Which of 13 crystals of space group I4/mmm has a density of 6.0 g/cm³, within 0.3 g/cm³? Calculations with PET-OMat-S in UPET answer this, one candidate at a time. The mean atomic mass is already known for every candidate and is listed in the table below.

```
candidate,mean atomic mass (u)
Mg2Ni4RhRuC2,51
PtRu4,120
MnFeNi4Pt2,92
Ba2La2CdO6,69
CeAg2Si2,82
Al2GaN3,28
Mg2Pb3Se5,107
Zr2Cd,98
ScNi2Si2,44
BaMnBiSb,131
InCuPd2,98
Ge5Te4S,91
TaAl5Pt2,88
```

Among crystals of space group I4/mmm, a higher mean atomic mass has mostly gone together with a higher density in earlier results. The search makes use of this tendency.

We begin with Zr2Cd, for which the calculation gives 7.3 g/cm³. Since the result exceeds the target, we turn to a lower mean atomic mass and take CeAg2Si2, with 82 u, which gives 7.1 g/cm³. The value is above the target, and the next candidate is therefore Ba2La2CdO6, whose mean atomic mass of 69 u is lower. Its result is 5.9 g/cm³. This meets the target 6.0 g/cm³ within the tolerance, and the search among the crystals concludes after three runs.